Goal: find the share of Sc replaced by Al at which the formation energy of YSc5N6 (P2/m) reaches -1.525 eV/atom, within 0.030 eV/atom. We run PET-MAD-S 1.6+D3(BJ) calculations in UPET 0.3.1. We can run the calculations only at 0, 20, 60, 80 and 100 %.

The run at 100 % gives -1.468 eV/atom. The first run sits at an end of the available settings and comes out too high. That leaves settings on one side only. Next is 60 %, which gives -1.613 eV/atom. Drawing a straight line through the last two points puts the target near 84 %. At 80 %, the nearest option, we obtain -1.531 eV/atom. This is within the tolerance, so the search stops here.

Here are the runs from this entry, in the order they ran.

| share replaced (%) | formation energy (eV/atom) |
|---|---|
| 100 | -1.468 |
| 60 | -1.613 |
| 80 | -1.531 |